## Finding a given ionisation energy within films that contain sulfur

The aim is to find, among 10 films that contain sulfur, one with an ionisation energy of 5.635 eV, within 0.030 eV. Candidates are calculated one by one with HSE06 in VASP. Structures come from a prior relaxation with PBEsol. From earlier calculations, the candidates have the following band gaps:

```
candidate         crystal structure                   film  band gap (eV)
Cd2HgSeS2(11-20)               P3m1                  8.4 Å            2.1
Mg4TeSeS2(11-20)               P3m1                  8.4 Å            3.4
TaCuS3(001)                    Pnma                 11.7 Å            1.2
InTlS2(11-20)                  R-3m                  7.7 Å            1.8
Zr3S2O4(001)                      –  8 Å, S at the surface            2.5
Mg2TeS(11-20)                  P3m1                 10.7 Å            3.3
ScAgS2(11-20)                   R3m                  3.7 Å            3.1
Cu2SnS3(010)                     Cc                 17.1 Å            0.9
ZnS(110)                zinc blende                  9.5 Å            3.7
ZnCd2SeS2(100)                 Imm2                  6.1 Å            2.9
```

In earlier results for films that contain sulfur, those with a larger band gap mostly have a higher ionisation energy. The choice of candidate follows this trend.

1. For ZnCd2SeS2(100), the first candidate, the ionisation energy comes out as 6.447 eV.
2. Above the target. Next is Cu2SnS3(010), whose band gap is smaller at 0.9 eV, giving 5.625 eV.

The search ends here. This crystal meets the target of 5.635 eV.